Notes on biaxial strain in the (100) plane and the target density of ZrTiSe4 (P2/m)

Question: at which biaxial strain in the (100) plane does the density of ZrTiSe4 (P2/m) reach 5.200 g/cm³, within 0.010 g/cm³? Calculations with r2SCAN+D3(BJ) in VASP are used to find out. We can set up runs at -1.5, -0.75, 0, +0.75 and +1.5 % and at no other setting.

Run 1, at -1.5 %, yields 5.440 g/cm³.

So far the value is too high. Known from physics: stretching a crystal usually lowers its density. Next run uses 0 % and gives 5.320 g/cm³.

The last two runs, joined by a straight line, put the target near +1.50 %. Next is +1.5 %, the nearest available, with 5.205 g/cm³.

This meets the target of 5.200 g/cm³. Search ends.

The table gives every run from this search, in order of execution.

```
strain (%),density (g/cm³)
-1.5,5.440
0,5.320
1.5,5.205
```